## Selection from crystals of four elements by elastic constant C12

The search covers 13 crystals of four elements, with a target elastic constant C12 of 41.1 GPa and a tolerance of 4.0 GPa. The elastic constant C12 of one candidate at a time is calculated with PBE in VASP.

The volume per atom of each candidate is known from earlier calculations and is listed below.

<table>
<tr><th>candidate</th><th>volume per atom (Å³)</th></tr>
<tr><td>LaY2ScO6 (R3)</td><td>14.47</td></tr>
<tr><td>TiAl5CoMo (P4/mmm)</td><td>14.70</td></tr>
<tr><td>BaGaAgF6 (P312)</td><td>17.78</td></tr>
<tr><td>ScAlInN3 (P3m1)</td><td>11.01</td></tr>
<tr><td>SrLi3ScTe4 (P-43m)</td><td>34.49</td></tr>
<tr><td>AlGaAg2Se4 (I-4)</td><td>25.50</td></tr>
<tr><td>AlGaCoRu (P4mm)</td><td>12.81</td></tr>
<tr><td>Ca6BiPCl6 (P4/mmm)</td><td>29.05</td></tr>
<tr><td>CaNbAsO6 (P312)</td><td>12.92</td></tr>
<tr><td>CeNi2SiGe (I4mm)</td><td>16.14</td></tr>
<tr><td>Ba2LaNbO6 (Fm-3m)</td><td>16.67</td></tr>
<tr><td>LiPtClO6 (P312)</td><td>11.01</td></tr>
<tr><td>Al4GaAs4P (R3m)</td><td>23.02</td></tr>
</table>

Earlier results for crystals of four elements show that a larger volume per atom mostly comes with a lower elastic constant C12. This trend guides the choice of candidates.

For CaNbAsO6, the first candidate, the elastic constant C12 comes out as 122.7 GPa.

This is above the target, so the next candidate has a larger volume per atom: AlGaAg2Se4, with a volume per atom of 25.50 Å³. It gives 44.0 GPa.

This lies inside the tolerance, which identifies this crystal as the one sought.